## Films with (110) faces that contain oxygen: search for a set ionisation energy

Among 11 films with (110) faces that contain oxygen, a crystal with an ionisation energy of 4.912 eV, within 0.100 eV, was sought. Candidates were calculated one after another with r2SCAN in the unnamed code. The mean nearest-neighbour distance of each candidate was known from earlier calculations and is listed in the table below.

| candidate | crystal structure | film | mean nearest-neighbour distance (Å) |
|---|---|---|---|
| LaSO(110) | Cmce | 5.4 Å | 2.155 |
| PaYO4(110) | I4_1/amd | 7.5 Å | 2.186 |
| Li2SiO3(110) | Cmc2_1 | 13.7 Å | 1.696 |
| ZnO(110) | P4_2/mnm | 5.9 Å | 1.868 |
| LaTaO4(110) | Cmc2_1 | 3.8 Å | 1.957 |
| Co2As2O7(110) | C2/m | 5.0 Å | 1.745 |
| TiO2(110) | C2/m | 7.2 Å | 1.816 |
| SiGeO4(110) | C222_1 | 10.0 Å | 1.650 |
| TaCrO4(110) | I4_1md | 4.6 Å | 1.867 |
| LuVO4(110) | I4_1/amd | 7.5 Å | 1.793 |
| MgZnO2(110) | P4/mmm | 8.5 Å | 2.106 |

Among films with (110) faces that contain oxygen, a larger mean nearest-neighbour distance had mostly gone with a lower ionisation energy in earlier results, and the candidates were chosen accordingly. Co2As2O7(110) was calculated first and gave 6.375 eV. The result exceeded the target, and LaTaO4(110), whose mean nearest-neighbour distance was 1.957 Å, was chosen for its larger mean nearest-neighbour distance. It gave 6.184 eV. This was too high, so a crystal with a larger mean nearest-neighbour distance came next: MgZnO2(110), with 2.106 Å. It gave 4.620 eV. The search was stopped at this point. Judged by the results and by the rule behind the search, the crystal sought should have had a mean nearest-neighbour distance from 1.957 Å to 2.106 Å. None of the untried candidates lay within these bounds. The closest value recorded, 4.620 eV, belonged to MgZnO2(110).